Here we search for the biaxial strain in its plane that gives GeS (single layer) a mean nearest-neighbour distance of 2.4329 Å, to within 0.0009 Å. The calculations are done with PBE, using CP2K 2026.2. Only the following settings are open to us for calculations: -3, -1.5, 0, +1.5 and +3 %. Any answer must come from one of these.

The search starts at +1.5 %, where the result is 2.4280 Å. The result is lower than we want, but one run cannot tell us the direction to take. We therefore make a second run at -1.5 %, which gives 2.4369 Å. If we draw a straight line through the last two results, it meets the target at roughly -0.2 %. We take the closest available setting, 0 %, and get 2.4325 Å. This is close enough to the target of 2.4329 Å, so the search ends after three runs.